## Using strain along [0001] under uniaxial stress to adjust the band gap of Ga2In2AsP3 (R3m)

For Ga2In2AsP3 (R3m), the band gap depends on the strain along [0001] under uniaxial stress. We look for the setting that gives 0.764 eV, within 0.010 eV, using HSE06 in VASP 6.6.1. The atomic positions and cell shapes had already been relaxed with r2SCAN. The present calculations start from those structures. Only a fixed set of settings can be run: 0, +1, +2 and +3 %.

We start at +1 %. The result is 0.953 eV. Too high. Since one run gives no direction, the next run is at +3 %, and it yields 0.764 eV. That is close enough to 0.764 eV, and we can stop here.